The task in this entry is to find, among 10 crystals that contain magnesium, one whose minimum direct gap is 2.413 eV within 0.200 eV. Each candidate is calculated separately with PBE0@PBE in GPAW 26.7.0. Before these calculations I relaxed the crystal structures with a different method, PBEsol.

The table below gives the known mean atomic mass of all candidates.

<table>
<tr><th>candidate</th><th>structure</th><th>mean atomic mass (u)</th></tr>
<tr><td>Mg2Hg3Te5</td><td>Imm2</td><td>129</td></tr>
<tr><td>MgZn2CdS4</td><td>Pm</td><td>49</td></tr>
<tr><td>Mg2Zn2Se3S</td><td>P3m1</td><td>56</td></tr>
<tr><td>MgZnO2</td><td>Pmc2_1</td><td>30</td></tr>
<tr><td>MgCdSe2</td><td>P3m1</td><td>74</td></tr>
<tr><td>Mg6Te5Se</td><td>P-3m1</td><td>72</td></tr>
<tr><td>KMgBO3</td><td>P6_3/mmc</td><td>20</td></tr>
<tr><td>RbMgBO3</td><td>P6_3/mmc</td><td>28</td></tr>
<tr><td>MgCd5Se4S2</td><td>P3m1</td><td>81</td></tr>
<tr><td>Mg2SiSnN4</td><td>I-4</td><td>31</td></tr>
</table>

The choice is guided by a trend seen earlier for crystals that contain magnesium. Where the mean atomic mass is higher, the minimum direct gap is mostly smaller.

1. Beginning with Mg2SiSnN4, I get 4.337 eV.
2. The value exceeds the target. Next comes MgCdSe2, with a higher mean atomic mass of 74 u, and it gives 2.938 eV.
3. The linear estimate through the last two points is a mean atomic mass of 90 u. The nearest candidate still open is MgCd5Se4S2, with 81 u. The result is 2.412 eV.

With this result the crystal matches the target, and I stop.